### Finding the biaxial strain in the (001) plane that gives HfTi3N4 (C2/m) a chosen density

The question here is which biaxial strain in the (001) plane brings the density of HfTi3N4 (C2/m) to 7.24 g/cm³, with a tolerance of 0.02 g/cm³. The runs were done with PBE in VASP. Runs are possible only at the following settings: 0, +1.5, +3 and +4.5 %.

The first run, at +1.5 %, gives 7.55 g/cm³.

The current result is too high. We know that stretching a crystal usually lowers its density, so we move to +4.5 %, and the value there is 7.25 g/cm³. That is close enough to the target of 7.24 g/cm³, and the search stops.